**Control of volume per atom in Ta2NbCN2 (Pm) by biaxial strain in the (100) plane**

For Ta2NbCN2 (Pm), we seek the biaxial strain in the (100) plane that yields a volume per atom of 12.1 Å³ to within 0.1 Å³, by means of PET-OMat-S calculations in UPET 0.3.1. Runs are available exclusively at -1.5, 0, +1.5 and +3 %, and no intermediate settings were examined.

An initial run at 0 % yields 11.8 Å³. The present value is too low. Because stretching a crystal usually gives it more volume, the appropriate next setting is +3 %, and this yields 12.3 Å³. From a linear estimate through the last two points, the target should lie at roughly +1.8 %. At +1.5 %, the closest available setting, we obtain 12.1 Å³. Agreement with 12.1 Å³ is thus achieved within the tolerance, concluding the search after three runs.